This search goes through 13 crystals of two elements one at a time, calculating the mean nearest-neighbour distance with PET-OMAD-S in UPET, until one reaches 2.6573 Å within 0.0100 Å.

For guidance, the known mean atomic mass of each candidate:

```
candidate            mean atomic mass (u)
Al3Ir (Cu3Au type)                  68.29
TiSb2 (I4/mcm)                      97.13
ZrAl2 (P6_3/mmc)                    48.40
InSe (Pnnm)                         96.90
TiSi2 (Fddd)                        34.68
Si3Ge2 (C2/m)                       45.90
In5Cl9 (R-3c)                       63.80
InAu3 (Pmmn)                       176.43
HfCu (CsCl type)                   121.02
HfS (WC type)                      105.28
Ta3Ge5 (P4/mmm)                    113.25
CaNi2 (cubic Laves)                 52.49
AlP (NiAs type)                     28.98
```

The choice is steered by earlier results for crystals of two elements, in which mean atomic mass and mean nearest-neighbour distance mostly rise together, a higher mean atomic mass going with a larger mean nearest-neighbour distance.

1. We begin with HfCu. Its mean nearest-neighbour distance is calculated as 2.7694 Å.
2. Too high. Moving to a lower mean atomic mass, we try InSe (96.90 u), which gives 2.6478 Å.

This is the crystal we were looking for, so the search stops here.